The search concerns 11 crystals that contain tellurium, of which one with a mean nearest-neighbour distance of 2.89 Å (within 0.04 Å) is wanted. Each mean nearest-neighbour distance is calculated separately with PBEsol in VASP.

For every candidate, the mean atomic mass is already available, as listed below.

```
candidate,structure,mean atomic mass (u)
Ge2SnTe3,P-3m1,107.80
ScTe,P6_3/mmc,86.28
Pb4Te3Se,P4/mmm,161.32
AuBiTe2O8,P2,65.76
GaAgTe2,Ama2,108.20
Mn2HgTe2Se,P3m1,107.44
Sc2GeTe2Se2,I-4m2,82.24
KYHf2Te6,Amm2,125.06
Mg3TeO6,R-3,29.65
Cu3Te2Se,P-6m2,87.47
MnTe,wurtzite,91.27
```

Earlier results for crystals that contain tellurium indicate that a higher mean atomic mass mostly comes with a larger mean nearest-neighbour distance, and the candidates are chosen with this in mind.

1. For Mn2HgTe2Se, taken first, the mean nearest-neighbour distance is found to be 2.63 Å.
2. The value lies below the target. The next candidate, KYHf2Te6, has a higher mean atomic mass (125.06 u) and yields 2.91 Å.

This crystal is therefore the one sought, and the search is ended.